# Search among crystals of space group P3m1 for a target elastic constant C11

This search looked among 12 crystals of space group P3m1 for one with an elastic constant C11 of 301.31 GPa, within 10.00 GPa. Candidates were calculated one after another using PET-OMAD-S in UPET. Earlier calculations had already given the volume per atom for every candidate, as shown in the following table.

| candidate | volume per atom (Å³) |
|---|---|
| Be3Cd3Se2S4 | 20.134 |
| AlIn2Sb3 | 32.664 |
| ZnCd4HgTe4Se2 | 31.226 |
| Zr2TaC2N | 11.823 |
| MgSiN2 | 10.889 |
| GaInBSb3 | 26.522 |
| InAg4Au2Sn | 18.476 |
| Al5GaPN5 | 11.770 |
| Ge2SnPb3 | 33.624 |
| HfTa2Si3C6 | 12.470 |
| Zn3HgTe4 | 29.613 |
| TaGeSnC | 17.964 |

Among crystals of space group P3m1, a larger volume per atom mostly went with a lower elastic constant C11 in earlier results, and the search made use of this. GaInBSb3 was taken as the first candidate. Its elastic constant C11 was 80.55 GPa. To raise the value, a smaller volume per atom was needed. Al5GaPN5, with a volume per atom of 11.770 Å³, came next and gave 274.34 GPa. This was too low, so a crystal with a smaller volume per atom came next: MgSiN2, with a volume per atom of 10.889 Å³. It gave 296.86 GPa. With this, the crystal matching 301.31 GPa had been found, after three runs.